The biaxial strain in the (0001) plane that gives Nb2PbO6 (R3) a chosen volume per atom

At which biaxial strain in the (0001) plane does the volume per atom of Nb2PbO6 (R3) come to 13.71 Å³, within 0.02 Å³? Calculations with PET-OMAD-S in UPET 0.3.1 answer this. Only the settings 0, +0.5, +1 and +1.5 % are available for this search.

At 0 %, the first calculation gives 13.58 Å³. So far the result is too low, and stretching a crystal usually gives it more volume. The next run therefore uses +1 % and yields 13.85 Å³. A straight line through the last two runs reaches the target at about +0.48 %. The nearest available setting is +0.5 %, and it gives 13.71 Å³. The value falls within the tolerance of the target, which ends the search.